Target: a mean nearest-neighbour distance of 2.046 Å for La2MnAlO6 (P4/mmm), within 0.002 Å, set by pressure. Runs use PBE in the unnamed plane-wave code. Runs can be performed at 0, 4, 8 and 12 GPa and at no other setting.

First run: 0 GPa, with 2.073 Å. The value so far is too high. Since pressure usually brings the atoms closer together, the next setting is 8 GPa, which gives 2.046 Å. The result is within the tolerance, so the search stops here, after two runs.